A target minimum optical phonon frequency among crystals that contain manganese

Which of the 14 crystals that contain manganese has a minimum optical phonon frequency of 91.76 cm⁻¹, within 4.00 cm⁻¹, is found by calculating candidates in turn with PET-OMat-S in UPET.

Previous calculations provide the bulk modulus of all candidates. They are collected in the following table.

| candidate | structure | bulk modulus (GPa) |
|---|---|---|
| MnCrTe2 | P4/mmm | 51.4 |
| MnHgS2 | P-4m2 | 54.4 |
| LaMnPb2 | I4/mmm | 46.9 |
| MgMn6Ga3As3 | P-6m2 | 120.3 |
| MnNi6Pt | Fm-3m | 198.6 |
| TaMnSi4 | C2/m | 175.3 |
| MnNi2Pt3Ru2 | Cmmm | 162.3 |
| MnFe14Co | Cmmm | 144.2 |
| MnFe2CoPt2 | P4/mmm | 180.8 |
| Mn2CoPd | P4/mmm | 152.1 |
| Eu2MnCrSb4 | Imm2 | 22.8 |
| MnFe2NiB2 | Fmm2 | 223.7 |
| Mn2NiPdSb2 | R3m | 105.6 |
| Mn2PtIr | C2/m | 261.9 |

The choice is guided by earlier results for crystals that contain manganese: in these, a higher bulk modulus mostly comes with a higher minimum optical phonon frequency. MnFe14Co is calculated first and gives 112.70 cm⁻¹. The last result is too high, so the next candidate has a lower bulk modulus: Mn2NiPdSb2, with 105.6 GPa. It gives 76.51 cm⁻¹. Fitting a straight line to the last two results gives a bulk modulus of roughly 121.9 GPa. Of those left, MgMn6Ga3As3 (120.3 GPa) is nearest, and its value is 94.25 cm⁻¹. The tolerance is met, and the search ends with this crystal.